Finding the pressure at which AlP (wurtzite) reaches a wanted mean nearest-neighbour distance

At which pressure does the mean nearest-neighbour distance of AlP (wurtzite) reach 2.353 Å, within 0.001 Å? We answer this with PBEsol calculations in VASP. Runs can be performed at 0, 0.5, 1 and 1.5 GPa, but not at any intermediate setting.

The first calculation, at 0.5 GPa, yields 2.362 Å.

The value we have is too high, and pressure usually brings the atoms closer together. This places the next run at 1.5 GPa, which returns 2.353 Å.

The run at 1.5 GPa gives 2.353 Å and meets the target, so the search ends after two runs.